The task was to find, by calculation with PET-OMat-S in UPET, the share of C replaced by Si at which C (diamond) has a volume per atom of 19.9 Å³ within 0.7 Å³. I should say that runs are possible at 0, 25, 50, 87.5 and 100 % and at nothing in between.

I started at 50 %, which gave 10.5 Å³.
That is too low, and from one run alone it isn't clear which way to go, so the second run was at 25 %. It gave 8.1 Å³.
Since the last step took the result further from the target, the next run was at 100 %, in the opposite direction. It gave 20.4 Å³.
That meets the target within the tolerance, so there was no need to go further. In all, the search used three runs.
Interpolating between the runs, exactly 19.9 Å³ would be reached at about 97.5 %.

Here are all the runs described above, in the order I made them.

| share replaced (%) | volume per atom (Å³) |
|---|---|
| 50 | 10.5 |
| 25 | 8.1 |
| 100 | 20.4 |